### Crystals that contain nitrogen: selection by band gap

Target: a band gap of 3.716 eV, within 0.100 eV, among 12 crystals that contain nitrogen. Each candidate is calculated separately with r2SCAN in GPAW. The crystal structures were relaxed beforehand with PBEsol.

The following table gives the mean atomic mass, known beforehand, for every candidate.

\begin{tabular}{lr}
\hline
candidate & mean atomic mass (u) \\
\hline
In2PN (P3m1) & 68.66 \\
Ga3P2N (P3m1) & 47.52 \\
Sc2AlN3 (I-4m2) & 26.49 \\
HfN (rock salt) & 96.25 \\
MoN (WC type) & 54.98 \\
Hf3N4 (I-43d) & 84.50 \\
Al3In2BN6 (P1) & 33.79 \\
Li3TlH8N4 (I-4) & 18.08 \\
AlNO4 (P3\_221) & 17.50 \\
HgSiN2 (P3m1) & 64.17 \\
Al2GaInN4 (P-42m) & 36.82 \\
ScAlN2 (P3m1) & 24.99 \\
\hline
\end{tabular}

In earlier results for crystals that contain nitrogen, mean atomic mass and band gap mostly move in opposite directions, with a higher mean atomic mass corresponding to a smaller band gap. Candidates are chosen accordingly.

1. First, HgSiN2 is calculated, giving 0.000 eV.
2. The value is below the target. The next candidate, AlNO4, has a lower mean atomic mass (17.50 u) and gives 6.374 eV.
3. A straight line through the previous two results gives a mean atomic mass of about 36.96 u for the target. Next is Al2GaInN4 (36.82 u), the nearest remaining, with 2.444 eV.
4. From the last two results, a linear estimate places the target at a mean atomic mass of about 30.57 u. The candidate nearest to this is Al3In2BN6, with a mean atomic mass of 33.79 u. It gives 2.731 eV.
5. Below target, so the next choice is ScAlN2, with a lower mean atomic mass of 24.99 u. It yields 3.691 eV.

This meets the target within the tolerance, and the search among the crystals ends here.